## Finding the thickness of a film with (100) faces that gives Cs3I2Br (Cmmm) a chosen electron affinity

For Cs3I2Br (Cmmm), we search for the thickness of a film with (100) faces that brings the electron affinity to 0.82 eV, accepting any result within 0.01 eV. All runs use PBE0@PBE in GPAW. All calculations start from structures previously relaxed with PBEsol. Runs are available at 6.3, 9.4, 12.6 and 15.7 Å and at no other settings.

The search opens with a run at 6.3 Å, which gives 0.91 eV.

With the first run at a limit of the range and its value too high, the remaining choices all lie on one side. The run at 12.6 Å yields 0.84 eV.

The last step did not go far enough, although its direction was right. A run further along, at 15.7 Å, yields 0.82 eV.

With this result inside the tolerance, we stop after three runs.

Each of the runs above appears in the table below, in the order it was made.

```json
[
  {"thickness (Å)": 6.3, "electron affinity (eV)": 0.91},
  {"thickness (Å)": 12.6, "electron affinity (eV)": 0.84},
  {"thickness (Å)": 15.7, "electron affinity (eV)": 0.82}
]
```